Lu2TaNbO8 (P2): finding the biaxial strain in the (010) plane that gives a target strain normal to the plane

At which biaxial strain in the (010) plane does the strain normal to the plane of Lu2TaNbO8 (P2) come to 3.4 %, within 0.5 %? This is determined here by calculations with MACE-MPA-0, carried out in MACE. Only the settings -2.4, -1.2, +1.2 and +2.4 % were available for the runs.

The search begins at +2.4 %, with a result of −3.4 %. At this point the result is too low. It is known that a crystal that is stretched in a plane usually gets thinner across it. This points the search toward −1.2 %, where the value is 2.3 %. A linear estimate from the last two results places the target near −1.9 %, so the next run is at −2.4 %, the closest available setting. It yields 5.0 %. Both neighbouring settings, −2.4 % and −1.2 %, miss the tolerance, although the target of 3.4 % lies between their results. The search therefore reports −1.2 % as the closest, with 2.3 %. Interpolating linearly between the two results gives an estimate of about −1.7 %.